**Locating a crystal with a chosen mean nearest-neighbour distance among crystals of three elements**

Using vdW-DF-C09 in SIESTA 5.4.2, we went through 12 crystals of three elements one candidate at a time, looking for one with a mean nearest-neighbour distance of 2.030 Å, within 0.040 Å.

The mean atomic mass of each candidate is already available, as the following table shows.

```
candidate         structure  mean atomic mass (u)
In3Sb2As               Imm2                 110.5
HfWN                     Cm                 125.4
BaMoO3     cubic perovskite                  56.3
LiLaBr4                R-3m                  77.6
ScBN2                   R3m                  20.9
Al3InAs4              P-43m                  61.9
VMoSe5                 I4mm                  77.4
GeSnO2                 I4mm                  55.8
SnPbSb2                 R3m                 142.4
ReSnS4                P-6m2                  72.2
Si3Ge3N8                 Pm                  29.6
CsMgF3     cubic perovskite                  42.8
```

Earlier work on crystals of three elements shows that their mean atomic mass and mean nearest-neighbour distance mostly rise together: a higher mean atomic mass tends to mean a larger mean nearest-neighbour distance. This informs our choice.

The search starts with Al3InAs4, which gives 2.499 Å. To bring the result down, we pick a crystal with a lower mean atomic mass, namely Si3Ge3N8 (29.6 u), and obtain 1.775 Å. Following a straight line through the previous two results, the target lies at a mean atomic mass of about 41.0 u. We therefore take CsMgF3, whose mean atomic mass of 42.8 u is closest among the rest, and obtain 2.272 Å. None of the candidates left untried has a mean atomic mass between 29.6 u and 42.8 u, which is where the results and the search rule place the crystal we want. We therefore close the search without a match. Of all the crystals computed, CsMgF3 came nearest, at 2.272 Å.